This section determines the biaxial strain in the (0001) plane at which BeO (wurtzite) has a band gap of 7.86 eV, to within 0.01 eV, using PBE calculations in FLEUR MaX-R8.1. The crystal structures were relaxed beforehand with a different method, PBEsol. Only a fixed set of settings could be run, namely -1.5, -1, -0.5 and 0 %.

The first run, at 0 %, gave 7.65 eV.
At the extreme setting used first, the result came out too low. This left settings on one side only, and the following run, at -0.5 %, gave 7.75 eV.
A straight line through the last two runs reaches the target at about -1.05 %. The nearest available setting is -1 %, and it gave 7.81 eV.
A linear estimate from the last two results puts the target near -1.42 %. I used the closest available setting, -1.5 %, which gave 7.86 eV.
With this value inside the tolerance, I ended the search, having made four runs.